At which share of Zr replaced by Hf does the shear modulus of ZrN (rock salt) reach 141 GPa, within 1 GPa? PET-OMAD-S calculations in UPET answer this. Calculations are available only at 0, 25, 50, 75 and 100 %.

Starting at 50 %, the run gives 146 GPa.

Since the result exceeds the target and a single run cannot show the direction, 25 % is tried next. The result is 141 GPa. The result meets the target of 141 GPa within the tolerance. The search is complete.